The target is a strain normal to the plane of 0.5 % for NaCl (rock salt), within 0.1 %. The setting to vary is biaxial strain in the (001) plane. Each run uses PBEsol in GPAW. The settings at which a calculation may be performed are restricted to -2.4, -1.2, +1.2 and +2.4 %.

The first run is at +1.2 %. It gives -0.5 %. So far the result was too low. It is known that a crystal that is stretched in a plane usually gets thinner across it. That pointed to -2.4 % as the next setting. The run gave 1.0 %. A linear estimate from the last two runs points to about -1.2 %. The run at -1.2 % is the nearest possible. Its value is 0.5 %. The target is met within the tolerance. That ends the search after three runs.